For Tc (hcp), the question is which strain along [1-100] under uniaxial stress yields a density of 11.544 g/cm³, within 0.008 g/cm³. The answer is sought through PBEsol calculations performed with Quantum ESPRESSO. Only the settings -1.2, 0, +1.2 and +2.4 % are accessible to the calculations.

The first run, at 0 %, gives 11.596 g/cm³.

At this stage the result is too high. It is known that stretching a crystal usually lowers its density. The search therefore moves to +2.4 %, where the value is 11.485 g/cm³.

A linear estimate from the last two results places the target near +1.1 %. At +1.2 %, the closest setting available, the value is 11.543 g/cm³.

With this result inside the tolerance, the search stops.